Crystals that contain cobalt: identification of a crystal with a specified density

Among 9 crystals that contain cobalt, a crystal with a density of 8.130 g/cm³, within 0.200 g/cm³, was sought. The density was calculated for one candidate at a time with PBEsol in VASP 6.6.1. The mean atomic mass of each candidate, known beforehand, is listed below.

| candidate | mean atomic mass (u) |
|---|---|
| Na2LiCo3O6 (C2/m) | 27.14 |
| Nb2Co9W (R3m) | 75.00 |
| Li3Co2AgO6 (C2/m) | 28.55 |
| Hf3Co4Ni2Si6 (Fmmm) | 70.47 |
| Co2RhRu (P4/mmm) | 80.46 |
| CoNiCu2 (R-3m) | 61.18 |
| MnGa2Co (P4/mmm) | 63.33 |
| Ta2CoCu (Amm2) | 121.09 |
| La2HfCoO6 (P4/mmm) | 61.12 |

For crystals that contain cobalt, earlier results indicate that the density tends to be higher when the mean atomic mass is higher. This was used to select the next candidate.

The first candidate is Hf3Co4Ni2Si6, with a density of 8.976 g/cm³.

Too high. Moving to a lower mean atomic mass, the next candidate is CoNiCu2 (61.18 u), which yields 9.385 g/cm³.

The result for CoNiCu2 moved away from the target, contrary to the rule of thumb, so the mean atomic mass alone does not determine the outcome. The search was continued. To lower the result, a candidate with a lower mean atomic mass was selected: La2HfCoO6, with 61.12 u. It gives 8.197 g/cm³.

This crystal meets the criterion, and the search stops here.